### Finding a target ionisation energy among films with (010) faces

We search 14 films with (010) faces for an ionisation energy of 4.352 eV within 0.100 eV, running PBEsol in VASP 6.6.1 on one candidate after another. We already know the mean nearest-neighbour distance of each candidate from earlier calculations, listed here.

```
candidate	crystal structure	film	mean nearest-neighbour distance (Å)
NaLiAl2O4(010)	C2/m	5.7 Å	1.861
SiGeO4(010)	P2_1/c	4.3 Å	1.744
Pb3TeSe2(010)	P2_1/m	6.6 Å	2.814
Li2AlGaO4(010)	C2/m	7.1 Å	1.896
TiPdSi2(010)	Pmc2_1	4.8 Å	2.412
Bi2Sb2Te3Se3(010)	C2/m	8.4 Å	2.722
BaSn2PbS4(010)	C2/m	10.5 Å	2.692
Sb4Te3S3(010)	Cm	8.2 Å	2.572
Ga3SbAs2(010)	Imm2	18.6 Å	2.482
KLaC2O6(010)	Cm	5.2 Å	1.526
Ga2AsP(010)	Cm	5.9 Å	2.357
ScInN2(010)	–	9 Å, Sc at the surface	2.232
MgZnO2(010)	Pmmn	8.5 Å	2.102
Sr3P4(010)	Fdd2	12.9 Å	2.570
```

The choice draws on earlier results for films with (010) faces: where the mean nearest-neighbour distance is larger, the ionisation energy is mostly lower.

1. The search begins with Sr3P4(010). Its ionisation energy comes out at 3.306 eV.
2. To raise the value, we pick a crystal with a smaller mean nearest-neighbour distance, ScInN2(010) at 2.232 Å. It gives 4.186 eV.
3. A linear estimate places the target at about 2.168 Å in mean nearest-neighbour distance, so we run MgZnO2(010), whose mean nearest-neighbour distance of 2.102 Å is nearest. The result is 5.224 eV.

The search ends without a match. The results so far and the search rule put the wanted crystal at a mean nearest-neighbour distance between 2.102 Å and 2.232 Å, but no untried candidate falls in that range. The closest result belongs to ScInN2(010), at 4.186 eV.